Using VASP with rev-vdW-DF2, we searched for the biaxial strain in the (001) plane that brought the mean nearest-neighbour distance of NiPS3 (C2/m) to 2.1199 Å, within a tolerance of 0.0008 Å. Only the settings -1, -0.5, 0, +0.5 and +1 % were available for the calculations.

At 0 %, the initial run resulted in 2.1240 Å. The value obtained so far was too high. Since stretching a crystal usually moves its atoms apart, the search moved to −1 %, which gave 2.1159 Å. A linear estimate based on the last two runs gave about −0.51 %, and the next calculation was made at the nearest setting, −0.5 %. It gave 2.1199 Å. This met the target of 2.1199 Å within the tolerance, completing the search after three runs.